This example searches 12 crystals of space group P6_3/mmc that contain phosphorus for a density of 4.44 g/cm³, within 0.20 g/cm³. Using UPET with PET-OMAD-S, we calculate the candidates one by one. Each candidate's mean atomic mass is known in advance. The values are as follows.

```
candidate	mean atomic mass (u)
SrGa2P2	57.80
KZnP	45.15
SrAgP	75.49
K3P	37.07
Li2CuP	27.10
Ta2PC	101.22
MgGa2P2	45.14
WP2	81.93
SrCuP	60.71
KCuP	44.54
SrAl2P2	40.71
BaAuP	121.76
```

For crystals of space group P6_3/mmc that contain phosphorus, a higher mean atomic mass has mostly gone together with a higher density in earlier results. We use this to decide which candidate to try.

The search starts with Ta2PC, which gives 12.68 g/cm³.

Too high. Li2CuP, with a lower mean atomic mass of 27.10 u, comes next. It yields 3.43 g/cm³.

A straight line through the last two results puts the target at a mean atomic mass of about 35.19 u. Of the remaining candidates, K3P comes nearest, with 37.07 u, and gives 1.80 g/cm³.

Contrary to the rule of thumb, K3P takes us further from the target. This shows that the mean atomic mass is not the only thing that matters, and we go on. As the value falls short of the target, a crystal with a higher mean atomic mass is chosen next. This is SrCuP, at 60.71 u, and the result is 5.02 g/cm³.

A linear estimate from the two most recent results suggests a mean atomic mass of roughly 56.45 u. The closest candidate left is SrGa2P2, at 57.80 u, which yields 4.39 g/cm³.

That is close enough to 4.44 g/cm³, and the search ends with this crystal.